The aim is to identify which of 13 crystals that contain titanium has a formation energy of -0.785 eV/atom, within 0.100 eV/atom. The formation energy is calculated for one candidate at a time, using LDA in VASP.

Values of the mean nearest-neighbour distance from earlier calculations are available for each candidate and are shown in the table below.

```
candidate         structure  mean nearest-neighbour distance (Å)
TiC             zinc blende                                2.014
Ti2NbWO8                 Pm                                1.943
Ti2AlN             P6_3/mmc                                2.235
ZrTiO4                 Pmmn                                1.979
ZrHfTi2Si2Ge2            Pm                                2.551
TiAsCl                 P3m1                                2.468
TiAgIrMo               Pmm2                                2.717
Ti2NbN3                C2/m                                2.098
Li5TiAs2N            P4/mmm                                2.169
Ba2Ca2HfTi3O12          P-4                                2.075
Sr2TiNbSe6            P-3m1                                2.716
Ti2SiGe                Cmmm                                2.580
TiAl2Mo3C2             P3m1                                2.248
```

Among crystals that contain titanium, a larger mean nearest-neighbour distance has mostly been found together with a higher formation energy in earlier results, and the search is directed accordingly.

The first candidate is TiAgIrMo, whose formation energy comes out as -0.108 eV/atom.

This is too high, so a crystal with a smaller mean nearest-neighbour distance is chosen next: ZrHfTi2Si2Ge2, with a mean nearest-neighbour distance of 2.551 Å. It gives -0.824 eV/atom.

With this result the search is complete after two runs. The crystal matches -0.785 eV/atom within the tolerance.